Finding the biaxial strain in the (0001) plane at which YScGaN3 (P3m1) reaches a target minimum direct gap

At which biaxial strain in the (0001) plane does the minimum direct gap of YScGaN3 (P3m1) come to 1.60 eV, within 0.01 eV? This is determined with LDA in CP2K. All crystal structures were relaxed beforehand with PBEsol. Runs exist for -2.25, -1.5, -0.75 and 0 % and for no other setting.

The calculation at 0 % comes first and gives 1.70 eV. The value from the first run, made at an extreme setting, exceeds the target. The search therefore moves to the settings on one side, starting with -0.75 %, which gives 1.65 eV. A straight line through the last two runs reaches the target at about -1.50 %. The nearest available setting, -1.5 %, gives 1.60 eV. The target of 1.60 eV is thus met within tolerance, after three runs.